The task is to find, among 17 crystals of four elements, a crystal with a band gap of 1.099 eV, give or take 0.060 eV. We compute the candidates one by one with G0W0@PBE in VASP 6.6.1. The structures were relaxed beforehand with rev-vdW-DF2. Known values of the mean atomic mass for the candidates:

```
candidate   structure  mean atomic mass (u)
Pb4TeSeS2          Pm                137.44
GeBi3SbTe7       P3m1                142.88
GaGe2BiS5        P3m1                 64.92
HfPtSe3S           Pm                107.09
CuBiNF           P3m1                 76.38
Ga2B2AsN3        Pmm2                 34.75
Ge2BiSbTe5       P3m1                123.78
Sn4TeSe2S          Pm                 99.06
Ga4TeSe2S          Cm                 74.56
Ge3SnSe2S2         Pm                 69.83
ScInAsCl          R3m                 67.54
InGe2BiS5        P3m1                 69.93
Ge3PbTe3S          Pm                104.99
Mo2TeSeS2        P3m1                 77.10
PtSnP2Se6          C2                 84.96
SnPbTeS        Pmn2_1                121.39
NbReW2S8         Pmm2                 75.27
```

We use a trend from earlier results for crystals of four elements: where the mean atomic mass is higher, the band gap is mostly smaller.

1. First candidate: Ga2B2AsN3, with 1.861 eV.
2. The value is above the target. We move to a higher mean atomic mass and try PtSnP2Se6 (84.96 u), which gives 1.146 eV.

The result meets the target of 1.099 eV, so this is our crystal.